# Finding the biaxial strain in the (100) plane that gives Sr2TiRuO6 (I4/m) a desired density

The question here is at which biaxial strain in the (100) plane the density of Sr2TiRuO6 (I4/m) reaches 5.74 g/cm³, within 0.01 g/cm³. Calculations with PBE in GPAW 26.7.0 are used to answer it. Calculations are available only at the following settings: -0.5, 0, +0.5 and +1 %.

The first run, at +1 %, gives 5.63 g/cm³. The value so far is too low. Since stretching a crystal usually lowers its density, the next setting to try is +0.5 %, which gives 5.66 g/cm³.

A straight line through the last two runs reaches the target at about -0.83 %. The nearest available setting is -0.5 %, which gives 5.73 g/cm³. This is within the tolerance, so the search ends here after three runs.